Which of 13 crystals of space group F222 has a density of states near the Fermi level of 0.26 states/eV per atom, within 0.02 states/eV per atom? The density of states near the Fermi level is calculated for one candidate at a time, with PBE in Quantum ESPRESSO.

Values of the mean nearest-neighbour distance from earlier calculations are given below for all candidates.

| candidate | mean nearest-neighbour distance (Å) |
|---|---|
| TaSiGe | 2.5933 |
| TiVGe4 | 2.6092 |
| TiTaSi4 | 2.5472 |
| TiMoSi4 | 2.5172 |
| NbNiSi4 | 2.6020 |
| TiNbSi4 | 2.5507 |
| TiSiGe | 2.5957 |
| ScTaGe4 | 2.6979 |
| NbAl4Mo | 2.6953 |
| HfTiSi2Ge2 | 2.6492 |
| ZrTiSi4 | 2.6082 |
| TiWSi4 | 2.5145 |
| ZrHfSi4 | 2.6511 |

Among crystals of space group F222, a larger mean nearest-neighbour distance has mostly been found together with a higher density of states near the Fermi level in earlier results, and the selection was guided accordingly.

For the first candidate, TiSiGe, a value of 0.37 states/eV per atom is found. A crystal with a smaller mean nearest-neighbour distance is required, as the last value is too high. TiNbSi4, whose mean nearest-neighbour distance is 2.5507 Å, yields 0.26 states/eV per atom. The target 0.26 states/eV per atom is thereby met, so this crystal was taken as the one looked for.